Biaxial strain in the (0001) plane required for a target minimum direct gap in GaIn2P3 (P3m1)

The aim was a minimum direct gap of 1.24 eV for GaIn2P3 (P3m1), with a tolerance of 0.01 eV, reached by varying the biaxial strain in the (0001) plane. All runs were done in GPAW at the GLLB-SC level. Before these calculations, all structures had been relaxed with PBEsol. Runs were available for 0, +0.5, +1 and +1.5 %, and only for these.

Starting at +1.5 %, the calculation returned 1.20 eV. The first run used a setting at one end of the range and gave a value that was too low. The search therefore moved to the only side left and tried +1 %, which gave 1.24 eV. Since this met the target within the tolerance, the search was complete after two runs.